We screened 12 crystals that contain platinum for a density of 10.709 g/cm³, within 0.200 g/cm³, by calculating one candidate at a time with PBE in SIESTA.

The mean atomic mass, already known for every candidate, is listed in the following table.

```
candidate,mean atomic mass (u)
TiPtSi2 (Pmmm),74.78
Co2NiPdPt2 (C2/m),112.19
Fe3NiPt (P4mm),84.26
LaGa2FePt (I-4m2),105.86
HfPtRuSi2 (I-4m2),106.16
Al3Pt (P2/m),69.01
MnPt (P4/mmm),125.01
Fe2Ni4PdPt (Pmmm),81.00
FeNi2Pt (Pmmm),92.08
FeNiPtW (P4mm),123.36
PdPtGe2 (Pmn2_1),111.69
AlCuPtRu2 (I4mm),97.55
```

Candidates were chosen according to earlier findings for crystals that contain platinum, in which a higher mean atomic mass mostly accompanied a higher density.

1. The calculation for Al3Pt, the first candidate, yielded 6.875 g/cm³.
2. The value lay below the target, and the search moved to a higher mean atomic mass. The candidate AlCuPtRu2, with a mean atomic mass of 97.55 u, gave 11.761 g/cm³.
3. A straight line through the last two results placed the target at a mean atomic mass of about 91.41 u. Of the remaining candidates, FeNi2Pt came closest, with 92.08 u, and gave 12.261 g/cm³.
4. Contrary to the guiding tendency, the result for FeNi2Pt moved away from the target. Factors other than the mean atomic mass evidently played a role, and the search continued. As the result was too high, Fe3NiPt followed, with a lower mean atomic mass of 84.26 u. It gave 11.054 g/cm³.
5. A linear estimate from the last two results indicated a mean atomic mass of about 82.02 u. The nearest remaining candidate, Fe2Ni4PdPt (81.00 u), yielded 10.841 g/cm³.

This crystal was accordingly the one sought, and no further candidates were examined after five runs.